Which of 9 crystals of space group Cm that contain phosphorus has a mean nearest-neighbour distance of 2.3781 Å, within 0.0200 Å? To answer this, we calculate the mean nearest-neighbour distance of one candidate after another with PBEsol in SIESTA 5.4.2. For all candidates, the mean atomic mass is known in advance. The values are as follows.

| candidate | mean atomic mass (u) |
|---|---|
| Al2Ga3Sb2As2P | 69 |
| In6PN5 | 66 |
| Al2In3As2P3 | 64 |
| AlGa3AsP3 | 50 |
| AlGa5PN5 | 40 |
| Ga6PN5 | 43 |
| AlGa3P4 | 45 |
| Ga4InAs2P3 | 64 |
| Al6PN5 | 22 |

Among crystals of space group Cm that contain phosphorus, a higher mean atomic mass has mostly gone together with a larger mean nearest-neighbour distance in earlier results. We use this tendency to choose among the candidates.

We begin with Al2In3As2P3, for which the calculation gives 2.4524 Å. Too high a value calls for a lower mean atomic mass. The next candidate is AlGa3AsP3, at 50 u, and it yields 2.3802 Å. This meets the requirement, and the search is complete after two runs.